### Biaxial strain in the (001) plane as a means to set the strain normal to the plane of SiGeO4 (C2)

At which biaxial strain in the (001) plane does the strain normal to the plane of SiGeO4 (C2) reach -0.107 %, within 0.030 %? We answer this with LDA calculations in VASP 6.6.1. The accessible settings are restricted to -1.6, -0.8, +0.8 and +1.6 %.

Starting at -0.8 % gives 0.257 %. The result so far is too high. Given that a crystal that is stretched in a plane usually gets thinner across it, +1.6 % is run next and yields -0.190 %.

The last two results, joined by a straight line, meet the target near +1.15 %. At +0.8 %, the closest available setting, the value is -0.093 %. This meets the target of -0.107 % within tolerance, ending the search after three runs.

All runs described above are listed below in the order performed.

| strain (%) | normal strain (%) |
|---|---|
| -0.8 | 0.257 |
| 1.6 | -0.190 |
| 0.8 | -0.093 |